**Screening of crystals of three elements for a target effective hole mass**

The question addressed is which of 12 crystals of three elements has an effective hole mass of 0.50 mₑ, within 0.05 mₑ. The effective hole mass is calculated one candidate at a time with PBEsol in CP2K 2026.2. Earlier calculations provide the band gap of every candidate, as shown below.

| candidate | structure | band gap (eV) |
|---|---|---|
| Sc3In2N5 | C2/m | 1.54 |
| Sc4InN5 | I4/m | 0.92 |
| AlGaO3 | R3c | 3.60 |
| In3IBr2 | P-6m2 | 0.72 |
| Zr3GeO8 | P-4m2 | 1.05 |
| Ca4SO3 | Pm-3m | 2.77 |
| CsLuS2 | R-3m | 2.05 |
| ZrPdSn | half-Heusler | 0.56 |
| Zn3HgS4 | P3m1 | 0.73 |
| TiSiS4 | I4_1/amd | 0.74 |
| NbVO5 | Pmn2_1 | 1.63 |
| Mg5ZnO6 | P-3m1 | 3.32 |

In choosing candidates, use is made of earlier results for crystals of three elements, in which a larger effective hole mass was mostly found where the band gap was larger.

A first calculation was made for AlGaO3, giving 1.48 mₑ. Since the result was too high, CsLuS2 was chosen next for its smaller band gap of 2.05 eV. A value of 0.47 mₑ was obtained. The target of 0.50 mₑ is met by this crystal, so the search is ended here.